## Finding the biaxial strain in the (110) plane that gives Y2O3 (P-42_1c) a chosen density

Our question is at what biaxial strain in the (110) plane the density of Y2O3 (P-42_1c) reaches 4.278 g/cm³, allowing a tolerance of 0.006 g/cm³. To answer it, we run calculations with PBEsol in VASP 6.6.1. Only 0, +0.8, +1.6 and +2.4 % are available as settings for the runs, and any answer must be chosen from among them.

To get started, we calculate at +0.8 % and obtain 4.232 g/cm³. With a value that is too low, we can use what physics tells us to pick the next setting. In this case stretching a crystal usually lowers its density, which points toward 0 %, and that setting gives 4.276 g/cm³. This is close enough to 4.278 g/cm³ to count as a match, so no further runs are needed. In total we made two runs.